# On the biaxial strain in the (100) plane required for a prescribed volume per atom of Zr2TiSnS8 (C2/m)

The aim is to identify the biaxial strain in the (100) plane for which Zr2TiSnS8 (C2/m) exhibits a volume per atom of 23.86 Å³ within 0.04 Å³. The calculations employ PBE as implemented in Quantum ESPRESSO 7.5. In the present work, only the settings 0, +0.8, +1.6 and +2.4 % were accessible to calculation.

The search starts at 0 % and returns 23.36 Å³. The current value is too low. As stretching a crystal usually gives it more volume, the appropriate next setting is +0.8 %, for which the calculation returned 23.56 Å³. The change was in the correct direction yet insufficient. Continuing to +1.6 % yields 23.75 Å³. From a linear estimate through the last two points, the target is expected near +2.06 %. We therefore run at +2.4 %, the closest available setting, and obtain 23.94 Å³. The search concludes without a suitable setting. Between the neighbouring settings +1.6 % and +2.4 % the result passes through the target of 23.86 Å³, yet neither value is within the tolerance. Of the two, +2.4 % comes closest, with 23.94 Å³, and a linear estimate places the target at roughly +2.06 %.